We want a crystal with a density of 5.17 g/cm³, give or take 0.10 g/cm³, from a set of 15 crystals that contain aluminium. Each candidate gets its own PBEsol calculation in GPAW 26.7.0. The candidates and their known mean atomic mass are as follows.

\begin{tabular}{lr}
\hline
candidate & mean atomic mass (u) \\
\hline
AlGaInAs3 (Cm) & 73 \\
Al2In3As5 (Imm2) & 77 \\
Al6As2PN3 (P31m) & 32 \\
Al2AsN (Cm) & 36 \\
LaScAl2O6 (P4/mmm) & 33 \\
ZnAl4SnO8 (C2/m) & 30 \\
TiAl2N3 (Pmmn) & 24 \\
AlGaCdTe4 (I-4) & 103 \\
Al3Cu2Rh (Fmm2) & 52 \\
Sc2AlInN4 (Pmm2) & 36 \\
Nb3Al (Pm-3n) & 76 \\
HgAl2Se4 (I-4) & 81 \\
AlAuTe2 (R3m) & 120 \\
AlIn5As2P4 (Cm) & 73 \\
Al2CuB6 (C2/m) & 20 \\
\hline
\end{tabular}

Earlier results for crystals that contain aluminium show that those with a higher mean atomic mass mostly have a higher density. We use this to choose the next candidate.

First up is Al6As2PN3, with a density of 3.40 g/cm³. That is too low, so next is a crystal with a higher mean atomic mass. This is HgAl2Se4, at 81 u, and it gives 5.34 g/cm³. Drawing a straight line through the last two results, the target should lie near a mean atomic mass of 77 u. The closest remaining candidate is Al2In3As5 (77 u), which gave 4.97 g/cm³. The search stops here without a match. Going by the results so far and the rule behind the search, the crystal we want should have a mean atomic mass between 77 u and 81 u, but none of the untried candidates falls in that range. The closest result was for HgAl2Se4, at 5.34 g/cm³.